The biaxial strain in the (001) plane at which Ti3SnO8 (C2/m) reaches a target volume per atom

This section looks at the volume per atom of Ti3SnO8 (C2/m). We look for the biaxial strain in the (001) plane where it equals 11.078 Å³, within 0.020 Å³. All runs use PET-OMat-S in UPET 0.3.1. Only the following settings are possible for the runs: -1.2, 0, +1.2 and +2.4 %.

The first result, at 0 %, is 11.184 Å³.

It is known that stretching a crystal usually gives it more volume. The current value is too high, so the next setting was −1.2 %. This run gave 11.067 Å³.

This is within the tolerance of the target, so the search ends.